Searching crystals that contain zinc for a target maximum zone-centre phonon frequency without LO shift

Among 9 crystals that contain zinc, we look for a maximum zone-centre phonon frequency without LO shift of 266.0 cm⁻¹ within 7.0 cm⁻¹, computing each candidate with Stillinger-Weber in LAMMPS 22 Jul 2025.

The following table gives the known mean atomic mass of each candidate:

```
candidate    structure  mean atomic mass (u)
Zn2CdTe3        P6_3mc                 104.3
ZnCdHgS3          P3m1                  79.1
Zn4CdTe4Se        Imm2                  96.3
Zn4CdSeS4          R3m                  58.1
ZnCd3SeS3          R3m                  72.2
Zn4Te3Se           R3m                  90.4
Zn3CdHg2Te6         Cm                 122.9
Zn6Te5S             Cm                  88.5
ZnHg2S3           P3m1                  93.8
```

Among crystals that contain zinc, a higher mean atomic mass has mostly gone together with a lower maximum zone-centre phonon frequency without LO shift in earlier results, and the search makes use of this. The search opens with ZnHg2S3. Its maximum zone-centre phonon frequency without LO shift is 445.7 cm⁻¹. To lower the result, we pick Zn3CdHg2Te6, whose mean atomic mass is higher at 122.9 u. The calculation gives 269.1 cm⁻¹. With its value inside the tolerance around the target of 266.0 cm⁻¹, this crystal completes the search after two runs.